### Matching a target volume per atom within crystals of space group Immm

The question here is which of 10 crystals of space group Immm has a volume per atom of 11.049 Å³, within 0.500 Å³. We calculate the volume per atom for one candidate at a time with PBEsol in VASP 6.6.1. The mean atomic mass is already known for every candidate, as listed below.

| candidate | mean atomic mass (u) |
|---|---|
| Li2TiO3 | 18.29 |
| Na4AgBr2Cl3 | 46.60 |
| Cs5Br2Cl3 | 93.07 |
| Ti3VO8 | 26.88 |
| HfSi2SnO8 | 40.11 |
| Sr2CuS2O | 53.15 |
| NbVIr2O8 | 54.69 |
| Cu4Pt | 89.85 |
| Ru3SiO8 | 38.27 |
| K2PdO2 | 43.32 |

To choose among the candidates, we lean on earlier results for crystals of space group Immm. In those, a higher mean atomic mass mostly came with a larger volume per atom.

The first candidate, Cu4Pt, gives 12.200 Å³. To bring the value down, we choose a crystal with a lower mean atomic mass, namely NbVIr2O8 (54.69 u). The result is 10.704 Å³. So this crystal matches within the tolerance, and the search stops here.